This search looks through 14 crystals that contain zinc for a band gap of 3.69 eV, within 0.10 eV. I ran PBEsol calculations in FLEUR for one candidate after another. The crystal structures were relaxed beforehand with r2SCAN. I list the candidates with their mean atomic mass, which was available before the search.

```
candidate            mean atomic mass (u)
ZnCu2SnSe2S2 (Fmm2)                 66.66
Lu2Zn17 (R-3m)                      76.92
Zn3TeSe2 (P-3m1)                    80.28
Mg3ZnSi2O8 (R-3m)                   23.03
ZnSnP2 (P-4m2)                      61.51
MgZnO2 (Pmc2_1)                     30.42
MgZn3O4 (Cc)                        35.56
LuZnCuAs2 (P3m1)                    90.75
HgZnTe2 (R3m)                      130.29
Zn4TeSe2S (I-42m)                   72.39
ZnSiO3 (R-3)                        28.29
Zn5CdTe6 (P31m)                    100.41
ZnSe (wurtzite)                     72.18
ZnCd2S3 (P3m1)                      64.40
```

Among crystals that contain zinc, earlier results indicate that a higher mean atomic mass usually comes with a smaller band gap. This tells me which candidate to try. I started with MgZn3O4 and obtained 1.29 eV. Since the value falls short of the target, I took Mg3ZnSi2O8, whose mean atomic mass is lower at 23.03 u. The result was 3.72 eV. The calculation for Mg3ZnSi2O8 gave 3.72 eV, which meets the target of 3.69 eV. The search took two runs.